# Which share of Sr replaced by Ba brings SrClF (P4/nmm) to the target volume per atom?

Using PBE in VASP 6.6.1, we look for the share of Sr replaced by Ba at which SrClF (P4/nmm) has a volume per atom of 23.84 Å³, give or take 0.20 Å³. The settings we can compute are limited to 0, 25, 50, 75 and 100 %.

We start at 0 %, which gives 20.46 Å³. A first run at the outermost setting gave a value that was too low. The only way to go from there is toward the other end, so we tried 50 % next and got 22.29 Å³.

A linear estimate based on the last two runs gives about 92 %. The closest available choice is 100 %, which yields 23.90 Å³. This is close enough to the target of 23.84 Å³, and the search ends after three runs.

All of the runs mentioned above are gathered in the following table, in the order they were made.

| share replaced (%) | volume per atom (Å³) |
|---|---|
| 0 | 20.46 |
| 50 | 22.29 |
| 100 | 23.90 |